The elastic constant C33 of 10 crystals that contain zinc is calculated one by one with SevenNet-0 in SevenNet until one comes to 203.4 GPa within 6.0 GPa. Earlier calculations provide the formation energy for all candidates, as shown here.

| candidate | structure | formation energy (eV/atom) |
|---|---|---|
| Zn2Al3InO8 | R-3m | -2.3287 |
| MgZn2CdS4 | P3m1 | -0.8952 |
| K2ZnH4 | I4/mmm | -0.1685 |
| Zn3CdSeS3 | R3m | -0.7316 |
| Zn2In2O5 | P6_3/mmc | -1.4772 |
| ZnGaAu | P-62m | -0.1876 |
| ZnPbTe2 | R-3m | -0.3185 |
| ZnCu2PbS4 | I-42m | -0.3637 |
| MgZnCd2O4 | P4/mmm | -1.4334 |
| ZnCd2HgS4 | P3m1 | -0.5288 |

Earlier results for crystals that contain zinc show that those with a higher formation energy mostly have a lower elastic constant C33. This trend guides the choice of candidates, and it applies only to crystals that contain zinc.

1. Zn2Al3InO8 comes first and gives 321.8 GPa.
2. The result exceeds the target. Next is MgZnCd2O4, whose formation energy is higher at -1.4334 eV/atom, and it gives 205.9 GPa.

This crystal is the one that was looked for. No further candidates are checked.